The question is which of 10 crystals with the wurtzite structure has a volume per atom of 20.9 Å³, within 0.6 Å³. The volume per atom is calculated for one candidate at a time with PET-OMat-S in UPET. The candidates are listed below together with their mean atomic mass, which is known in advance.

| candidate | mean atomic mass (u) |
|---|---|
| HgS | 116 |
| AgCl | 72 |
| LiI | 67 |
| BN | 12 |
| AlSb | 74 |
| CdS | 72 |
| ZnS | 49 |
| BiSb | 165 |
| PtTe | 161 |
| MgTe | 76 |

In earlier results for crystals with the wurtzite structure, the volumes per atom and mean atomic masses mostly rise together: a higher mean atomic mass goes with a larger volume per atom. The search draws on this.

The first calculation concerns BN. Its volume per atom comes out at 6.0 Å³.

As the value is too low, a candidate with a higher mean atomic mass is selected, namely MgTe, with 76 u. Its result is 34.5 Å³.

A linear estimate through the last two points indicates a mean atomic mass of about 45 u for the target. The remaining candidate nearest to this is ZnS, at 49 u, which gives 20.2 Å³.

A straight line through the last two results puts the target at a mean atomic mass of about 50 u. Of the remaining candidates, LiI comes closest (67 u), and it gives 33.4 Å³.

This concludes the search without a suitable crystal. The computed values, read together with the search rule, indicate that the wanted mean atomic mass lies between 49 u and 67 u. The list of untried candidates contains none in that range. The nearest result was 20.2 Å³, found for ZnS.